We seek the pressure at which the lattice parameter a of Zn2TeSe (P3m1) reaches 4.1378 Å within 0.0090 Å, using calculations with PW91 in SIESTA. Calculations are available only at 0, 2, 4, 6 and 8 GPa.

At 0 GPa, the first run yields 4.2094 Å. Because pressure usually shortens the lattice parameters, a value that is too high calls for 4 GPa. This gives 4.1188 Å.

Since the target falls between the results at 0 GPa and 4 GPa, we run at 2 GPa, which lies between them, and obtain 4.1616 Å. Between the neighbouring settings 2 GPa and 4 GPa the result passes the target of 4.1378 Å, yet neither run is within tolerance. The nearest result is 4.1188 Å, from 4 GPa. Interpolating linearly gives about 3.1 GPa for the target.